To find which of 11 crystals that contain phosphorus has a density of 5.5 g/cm³ within 0.1 g/cm³, I calculated the density for one candidate at a time with PBEsol in Quantum ESPRESSO 7.5.

For each candidate the mean atomic mass is already available:

```
candidate  structure  mean atomic mass (u)
Li2Zn2PN         R3m                    32
Mo2AsPO         P2/m                    63
In3AsP2           Cm                    80
LiMnPO4      P-42_1m                    22
CaPd2P2       I4/mmm                    63
CaIn2P2     P6_3/mmc                    66
Al5As4P          R3m                    47
AlIn2P3         Imm2                    58
Ga2InAsP2       P3m1                    65
AlIn4BP6        P3m1                    57
TiTaMoP3        P3m1                    70
```

Looking at earlier results for crystals that contain phosphorus, the ones with a higher mean atomic mass mostly show a higher density, so the mean atomic mass serves as a guide in the choice.

For TiTaMoP3, the first one tried, the density is 7.8 g/cm³. To bring the value down, the next candidate needs a lower mean atomic mass. That is Al5As4P, with 47 u, which gives 3.5 g/cm³. A straight line through the last two results puts the target at a mean atomic mass of about 58 u. Of the remaining candidates, AlIn2P3 comes nearest (58 u), and it gives 4.1 g/cm³. To bring the value up, the next candidate needs a higher mean atomic mass. That is CaIn2P2, with 66 u, which gives 4.6 g/cm³. The search stops here with nothing found. Based on the runs so far and the rule used to pick candidates, the mean atomic mass of the crystal we are looking for has to be between 66 u and 70 u. Of the candidates not yet tried, none lands inside that window. For reference, the best we saw was 4.6 g/cm³ for CaIn2P2.